## Finding a crystal with a target maximum zone-centre phonon frequency without LO shift among crystals of the WC type

We screen 12 crystals of the WC type for a maximum zone-centre phonon frequency without LO shift of 364.1 cm⁻¹, allowing 10.0 cm⁻¹, with sequential PBEsol calculations in SIESTA 5.4.2. For each candidate, the volume per atom is known from earlier calculations, as the following table shows.

| candidate | volume per atom (Å³) |
|---|---|
| LiPb | 23.329 |
| CdPb | 26.306 |
| AlCu | 13.149 |
| ZrHf | 22.096 |
| WSi | 14.763 |
| HgPb | 26.291 |
| TaP | 15.489 |
| InAg | 19.977 |
| TiS | 14.447 |
| HfS | 16.691 |
| CdPd | 16.742 |
| MgZn | 17.437 |

The choice of candidates follows a trend seen in earlier results for crystals of the WC type. In these, a larger volume per atom usually comes with a lower maximum zone-centre phonon frequency without LO shift.

TiS comes first, with a calculated maximum zone-centre phonon frequency without LO shift of 383.4 cm⁻¹. Since the result is too high, the next candidate has a larger volume per atom. TaP (15.489 Å³) gives 367.1 cm⁻¹. This makes it the crystal sought, and the search stops here.